### Which share of Al replaced by In gives AlP (zinc blende) the wanted mean nearest-neighbour distance

For AlP (zinc blende), we vary the share of Al replaced by In and calculate the mean nearest-neighbour distance with r2SCAN in VASP 6.6.1 until it meets 2.4455 Å, within 0.0090 Å. Our setup supports runs at 0, 25, 50, 75 and 100 % only.

The search begins at 0 %, with a result of 2.3695 Å. An extreme setting gives the first value, and that value is too low. The search therefore continues on the one remaining side with 25 %, which returns 2.3978 Å. A linear estimate from the last two runs puts the target near 67 %. We run at 75 %, the closest available setting, and obtain 2.4506 Å. This lies within the tolerance of the target, so the search ends here.